# The maximum zone-centre phonon frequency without LO shift of crystals that contain hafnium: locating a match

Which of 13 crystals that contain hafnium has a maximum zone-centre phonon frequency without LO shift of 772 cm⁻¹, within 20 cm⁻¹? We calculate the maximum zone-centre phonon frequency without LO shift one candidate at a time with PBEsol in VASP 6.6.1. We start from the volume per atom of the candidates, which earlier calculations provide and the following table shows.

\begin{tabular}{lrr}
\hline
candidate & structure & volume per atom (Å³) \\
\hline
BaSrHfTiO6 & P4/mmm & 13.185 \\
HfTaAlC & P-6m2 & 15.047 \\
Mg2HfTiO6 & R3 & 10.756 \\
ZrHf2TiSe8 & I-42m & 22.860 \\
KLaHf2S6 & P4/mmm & 23.500 \\
HfRhP & half-Heusler & 17.024 \\
Zr3HfO8 & C222 & 14.105 \\
HfSi4C5 & I-4 & 11.290 \\
Hf2AlC & P6\_3/mmc & 16.275 \\
HfTiSi4 & F222 & 14.851 \\
MgHfN2 & I4\_1/amd & 10.983 \\
HfTi3O8 & P-42m & 9.922 \\
SrCaHf2O6 & P4/mmm & 13.574 \\
\hline
\end{tabular}

Earlier results on crystals that contain hafnium guide the search. In that group, crystals whose volume per atom is larger mostly have a lower maximum zone-centre phonon frequency without LO shift.

The search begins with MgHfN2 and obtains 566 cm⁻¹. That is too low, so we take a crystal with a smaller volume per atom: HfTi3O8, with 9.922 Å³. It gives 777 cm⁻¹. With this the target 772 cm⁻¹ is reached, and this crystal is our answer. The search uses two runs.